Which of 12 crystals that contain niobium has a mean nearest-neighbour distance of 2.7963 Å, within 0.0400 Å? The mean nearest-neighbour distance is calculated with PBEsol in CP2K for one candidate at a time.

The following table gives the known mean atomic mass of each candidate.

```
candidate   structure  mean atomic mass (u)
NbO2           rutile                  41.6
NbAl           P4/mmm                  59.9
LaNbSi2O8       I-4m2                  34.7
Nb4BCO2         P-3m1                  53.3
Sr2NbSnO6        I4/m                  48.3
ScNbSn4          I422                 102.1
NbW2Si6          C2/m                  69.9
Ba3Nb2O8         R-3m                  55.8
NbPO5          P4/nmm                  29.1
Hf3Nb2Se10     I4/mmm                 100.7
Nb7MoN8          Pmmm                  53.6
NbSiGeO6           P2                  32.2
```

For crystals that contain niobium, earlier results indicate that the mean nearest-neighbour distance is mostly larger where the mean atomic mass is higher. The search uses this as a guide. The search starts with Nb7MoN8, which gives 2.1875 Å. Too low a result calls for a higher mean atomic mass, and Hf3Nb2Se10, with 100.7 u, gives 2.7691 Å. The crystal thus meets the target within the tolerance, and the search ended.